At which pressure does the lattice parameter c of MgPbS2 (P3m1) come to 7.6006 Å, within 0.0060 Å? We settle this by calculations with PBEsol in GPAW 26.7.0. Calculations are available only at the following settings: 0, 2, 4 and 8 GPa.

Starting at 0 GPa, the result is 7.6987 Å.

The value so far is too high. Since pressure usually shortens the lattice parameters, the next setting to try is 4 GPa, which gives 7.6030 Å.

Since this agrees with 7.6006 Å within the tolerance, the search is complete after two runs.